### Finding the share of In replaced by Pb at which In3Pd2 (P-3m1) reaches a target lattice parameter a

To find the share of In replaced by Pb at which the lattice parameter a of In3Pd2 (P-3m1) is 4.676 Å, within 0.002 Å, I ran a series of calculations with MACE-MPA-0 in MACE 0.3.16. Bear in mind that the calculations can be set up at 0, 3.7, 5.56 and 11.11 % and at no other settings.

I started at 5.56 % and got 4.651 Å. This was below the target, but with only one run I could not tell which direction to take, so I tried 11.11 % next and got 4.676 Å. Since this lies within the tolerance, the search was complete after two runs.